# Bulk modulus of Na2HgO2 (I4/mmm) as a function of biaxial strain in the (001) plane

The aim is the biaxial strain in the (001) plane giving Na2HgO2 (I4/mmm) a bulk modulus of 59.98 GPa, within 1.00 GPa, found by PBEsol calculations in Quantum ESPRESSO. Values exist only at -4.5, -3, -1.5 and 0 %, with no intermediate settings.

Run one, at 0 %, gives 47.12 GPa. With the first run at the end of the range already too low, the remaining candidates lie on one side. Of these, -3 % comes next and gives 59.32 GPa. The target of 59.98 GPa is thus met within the tolerance.